Which of the crystals that contain sulfur has the wanted minimum direct gap

Among 16 crystals that contain sulfur, we look for a minimum direct gap of 3.355 eV, within 0.100 eV. Calculations with PW91 in FLEUR MaX-R8.1 test the candidates one after another. The geometry was not relaxed here. That step used PBEsol beforehand. For every candidate, the mean atomic mass is known in advance:

```
candidate  structure  mean atomic mass (u)
Al2CdS4          I-4                  42.1
Mg2SeS         P-4m2                  39.9
LiHS            Ama2                  13.3
NaIn2AgS4       C2/m                  61.1
Mg3ZnSeS3       Pmm2                  39.2
Ba3SO2        I4/mmm                  79.3
Cd4TeSe2S      P-42m                  95.9
NaBiS2          Fdd2                  74.0
SrS        rock salt                  59.8
TaCu3Se3S        R3m                  80.1
Pb2SeS          R-3m                 131.4
MgZnPbS3        P3m1                  65.5
CdBiS2Cl        Pnma                  84.2
Pb3SeS2        P-3m1                 127.4
Pb5Se2S3        R-3m                 129.0
ZnBeS2         P-4m2                  34.6
```

The choice is guided by earlier results. In crystals that contain sulfur, a higher mean atomic mass mostly comes with a smaller minimum direct gap. The search begins with Pb3SeS2. It gives 0.273 eV. Below target, so the search turns to a lower mean atomic mass. ZnBeS2 has 34.6 u and gives 3.198 eV. That is too low. So a crystal with a lower mean atomic mass comes next: LiHS, whose mean atomic mass is 13.3 u. It gives 3.361 eV. The result matches 3.355 eV within the tolerance. The search among the crystals stops here.